To find the biaxial strain in the (001) plane that brings the mean nearest-neighbour distance of Ni2Pd2Si3Ge (Pm) to 2.371 Å (tolerance 0.001 Å), we ran a series of PET-OMat-S calculations in UPET. Within this study, runs can be made at -1.5, 0, +1.5 and +3 % and at no other setting.

Our initial setting of +3 % gives 2.383 Å. At this stage the result was too high. It is known that stretching a crystal usually moves its atoms apart, so 0 % was chosen next, giving 2.374 Å. Linear estimation from the last two results places the target near -1.0 %, so we ran -1.5 %, which yields 2.371 Å. No further settings were tried, as this value falls within the tolerance. The search thus required three runs.